Search across 11 crystals with the Heusler structure. Target minimum optical phonon frequency: 102 cm⁻¹ ± 3 cm⁻¹. Each candidate is run with PBEsol in VASP 6.6.1. Mean atomic mass is already known for all candidates:

```
candidate  mean atomic mass (u)
MnAlPd2                    73.7
MnPd2Sb                    97.4
Cs2HgSe                   136.3
ZrZnIr2                   135.3
AlFe2Mo                    58.7
HfZnAu2                   159.5
FeCoNi2                    58.0
Li2CdSb                    62.0
ZrGaNi2                    69.6
Sc2ZnIr                    86.9
Cu2AgSn                    88.4
```

Earlier results for crystals with the Heusler structure show that a higher mean atomic mass mostly comes with a lower minimum optical phonon frequency. This guides the choice of candidate.

1. Run 1, Cu2AgSn: 121 cm⁻¹.
2. Result too high. Next candidate MnPd2Sb, mean atomic mass 97.4 u, higher than before. Result 99 cm⁻¹.

Match found after two runs: this is the crystal that was sought.